We search among 8 crystals that contain molybdenum for one with a maximum zone-centre phonon frequency without LO shift of 373.1 cm⁻¹ within 30.0 cm⁻¹, computing one candidate at a time with rVV10 in the unnamed code. The mean atomic mass is already known for every candidate. The table lists it:

```
candidate  structure  mean atomic mass (u)
MoSe3         P2_1/m                    83
WMoO6             Pm                    47
WMoTe4         P-6m2                   132
TiMo3S8        P-6m2                    49
Mo3Se2S4       P-3m1                    64
MoO3          P2_1/m                    36
PtMoS4         P-6m2                    70
WMoTe2Se2      P-6m2                   115
```

Among crystals that contain molybdenum, a higher mean atomic mass has mostly gone together with a lower maximum zone-centre phonon frequency without LO shift in earlier results, and the search makes use of this. We start with WMoTe4. The calculation gives 271.4 cm⁻¹. Since the result is too low, we go to a lower mean atomic mass: WMoTe2Se2, at 115 u, gives 277.9 cm⁻¹. To raise the result, we pick MoSe3, whose mean atomic mass is lower at 83 u. The calculation gives 350.5 cm⁻¹. The value meets the target of 373.1 cm⁻¹ within the tolerance, so this crystal is the one we want.